Question: which of 14 films that contain mercury has an ionisation energy of 5.17 eV, within 0.03 eV? The ionisation energy is calculated one candidate at a time with PBE in GPAW.

From earlier calculations, the mean nearest-neighbour distance of each candidate is known:

<table>
<tr><th>candidate</th><th>crystal structure</th><th>film</th><th>mean nearest-neighbour distance (Å)</th></tr>
<tr><td>CdHgTeSe(11-20)</td><td>R3m</td><td>6.8 Å</td><td>2.70</td></tr>
<tr><td>Hg2TeSe(11-20)</td><td>P3m1</td><td>6.9 Å</td><td>2.70</td></tr>
<tr><td>ZnHgSe2(11-20)</td><td>R3m</td><td>8.5 Å</td><td>2.50</td></tr>
<tr><td>NaCr2HgSe4(11-20)</td><td>–</td><td>8 Å, Hg at the surface</td><td>2.60</td></tr>
<tr><td>CdHgSeS(11-20)</td><td>–</td><td>9 Å, S at the surface</td><td>2.54</td></tr>
<tr><td>CdHgTeS(11-20)</td><td>R3m</td><td>8.9 Å</td><td>2.61</td></tr>
<tr><td>Hg2SeS(11-20)</td><td>P3m1</td><td>6.5 Å</td><td>2.56</td></tr>
<tr><td>Hg3TeSe2(110)</td><td>–</td><td>7 Å, Se at the surface</td><td>2.73</td></tr>
<tr><td>HgCdTe2(11-20)</td><td>P3m1</td><td>11.7 Å</td><td>2.82</td></tr>
<tr><td>CdHgS2(11-20)</td><td>R3m</td><td>4.2 Å</td><td>2.48</td></tr>
<tr><td>Cd2HgSeS2(11-20)</td><td>P3m1</td><td>8.5 Å</td><td>2.53</td></tr>
<tr><td>ZnHg2SeS2(11-20)</td><td>P3m1</td><td>6.2 Å</td><td>2.45</td></tr>
<tr><td>ZnHgSeS(11-20)</td><td>P3m1</td><td>8.3 Å</td><td>2.40</td></tr>
<tr><td>ZnHgS2(11-20)</td><td>R3m</td><td>4.0 Å</td><td>2.34</td></tr>
</table>

For films that contain mercury, earlier results link mean nearest-neighbour distance and ionisation energy: where the mean nearest-neighbour distance is larger, the ionisation energy is mostly lower. This sets the order of the search.

The first candidate is Hg3TeSe2(110). Its ionisation energy comes out as 5.38 eV. To bring the value down, HgCdTe2(11-20) is chosen for its larger mean nearest-neighbour distance (2.82 Å). Result: 5.19 eV. That is within the tolerance around the target of 5.17 eV, so this crystal is the answer. The search took two runs.